The share of Br replaced by Cl is sought at which the mean nearest-neighbour distance of Mg2AsBr (R-3m) reaches 2.761 Å, within 0.002 Å. This is answered by calculations with PBE in VASP. Available settings: 0, 25, 50, 75 and 100 %. No other settings can be run.

At 50 %, a first value of 2.737 Å is obtained. Too low a value is obtained. One run does not show the direction. A second run is therefore made at 75 %, with 2.730 Å. The last step went the wrong way. So the next run is made on the other side, at 25 %. It gives 2.751 Å. By a linear estimate, about 1 % is needed. This is rounded to 0 %. There, 2.762 Å is obtained. The tolerance is met, so no further runs are needed.